# A wanted minimum direct gap for ZrSiC2 (P6_3mc) by adjusting the biaxial strain in the (0001) plane

At which biaxial strain in the (0001) plane does the minimum direct gap of ZrSiC2 (P6_3mc) reach 0.837 eV, within 0.010 eV? Runs with PBEsol in VASP answer this. Only the settings -2.4, -1.2, 0, +1.2 and +2.4 % are available for calculation, and no values in between can be run.

First, -2.4 %: the run gives 0.767 eV. The opening run, at the extreme setting, gave a value below the target. That leaves settings on a single side, and 0 % came next, with a result of 0.842 eV.

This is within the tolerance. The search is complete after two runs. An exact 0.837 eV would lie at roughly -0.16 %, interpolating between the runs.